The question was what strain along [110] under uniaxial stress brings the minimum direct gap of ZrO2 (P4_2/nmc) to 6.185 eV, give or take 0.003 eV. I searched for the answer with HSE06@PBE in GPAW 26.7.0. The structures themselves come from an earlier relaxation with PBEsol. The settings available to me are -2.25, -1.5, -0.75 and 0 %, and nothing in between.

I started at -0.75 % and got 6.175 eV. The result fell short of the target. I needed a second point to find the direction, so I tried -1.5 %. That gave 6.146 eV. This made things worse, so I went the other way, to 0 %, and found 6.190 eV. I could not find a setting within the tolerance. The target, 6.185 eV, lies between what I got for -0.75 % and for 0 %, which are next to each other in the list. 0 % is closer, with 6.190 eV, and linear interpolation suggests the target would be reached near -0.25 %.